The aim here is to find the biaxial strain in the (001) plane at which HfTiCN (P4/mmm) has a volume per atom of 11.495 Å³, within 0.020 Å³. The volume per atom was calculated with PBE in Quantum ESPRESSO 7.5. Only the settings 0, +0.75, +1.5 and +2.25 % are accessible in these calculations.

We started at 0 %, which gives 11.080 Å³. At this point the value is too low. It is known that stretching a crystal usually gives it more volume. Following this, we chose +0.75 %, which gives 11.213 Å³. Fitting a straight line to the last two points gives an estimate of about +2.34 %. The next run is at the nearest available setting, +2.25 %, and gives 11.483 Å³. This is within the tolerance, so the search is complete.